For ScInCu2O4 (P2/m), the task is to find the biaxial strain in the (001) plane at which the strain normal to the plane equals 0.5 % to within 0.1 %. The runs below are revPBE calculations done in SIESTA. Keep in mind that the settings are fixed in advance. Only -1, -0.5, +0.5 and +1 % can be used.

As a starting point, we take -0.5 %. The result is 0.3 %.

To correct a value that is too low, we use the fact that a crystal that is stretched in a plane usually gets thinner across it. This leads to -1 %, and the run gives 0.6 %.

This meets the tolerance, and the search finishes.

For exactly 0.5 %, interpolation between the runs gives a setting of about -0.833 %.